Identification of a crystal with a prescribed electron affinity among films with (110) faces

Which of 9 films with (110) faces has an electron affinity of 0.970 eV, to within 0.200 eV, is determined by calculating one candidate after another with r2SCAN in VASP. Prior to these calculations, all structures had been relaxed with PBEsol. Earlier calculations provide the band gap of every candidate, as summarised in the table below.

```
candidate	crystal structure	film	band gap (eV)
PbTe(110)	rock salt	11.5 Å	0.451
ZnSe(110)	zinc blende	12.0 Å	2.313
SnPbTe2(110)	–	10 Å, Sn at the surface	0.333
BP(110)	zinc blende	14.4 Å	0.618
AgGaS2(110)	I-42d	10.0 Å	2.101
CdTe(110)	zinc blende	4.6 Å	2.404
C(110)	diamond	3.8 Å, H-capped	3.207
CsTlICl(110)	P4mm	17.1 Å	3.113
HgSe(110)	–	9 Å, Se at the surface	0.803
```

For films with (110) faces, a larger band gap has been found in earlier results to go mostly with a smaller electron affinity, and the selection was guided accordingly.

The search is started with AgGaS2(110), which gives 4.066 eV. A crystal with a larger band gap is required because the result lies above the target. C(110), with a band gap of 3.207 eV, is calculated next and gives 0.726 eV. Based on a straight line through the last two values, the target lies at a band gap of approximately 3.126 eV. The closest candidate not yet calculated is CsTlICl(110), at 3.113 eV, and its result is 1.933 eV. No further candidate was identified. On the basis of the calculated values and the rule applied throughout the search, a band gap between 3.113 eV and 3.207 eV would be required, and no untried crystal lies in this range. The closest value obtained was 0.726 eV, for C(110).